Target band gap for Pt3Se4S2 (single layer): search over share of Se replaced by Te

At which share of Se replaced by Te does the band gap of Pt3Se4S2 (single layer) come to 0.50 eV, within 0.02 eV? Calculations with AM05 in SIESTA are used to answer this. All structures were relaxed with r2SCAN before these calculations. Calculations are available only at the following settings: 0, 25, 50, 75 and 100 %.

The first run, at 50 %, gives 0.85 eV. The value is too high. One run does not indicate the direction, so a second run follows at 75 %, giving 0.55 eV. Moving further in the same direction, the next run at 100 % gives 0.51 eV, since the last step was not sufficient. This lies within the tolerance of the target value, and the search ends here.

The runs described above are given in the table below in chronological order.

| share replaced (%) | band gap (eV) |
|---|---|
| 50 | 0.85 |
| 75 | 0.55 |
| 100 | 0.51 |